For PtMoS4 (P-6m2), the strain along [11-20] under uniaxial stress that gives a transverse strain of 0.601 %, within 0.050 %, is sought with PBE+D3(BJ) calculations in VASP. Runs can be made at -1.6, -0.8, +0.8 and +1.6 % and at no other settings.

The search starts at +1.6 % and gets -0.431 %. Because a crystal that is stretched in one direction usually shrinks across it, a value that is too low points to -0.8 %. That setting gives 0.264 %.

The last two runs, joined by a straight line, point to about -1.96 %. -1.6 % is the closest available and gives 0.567 %. The result lies within tolerance, and the search is complete after three runs.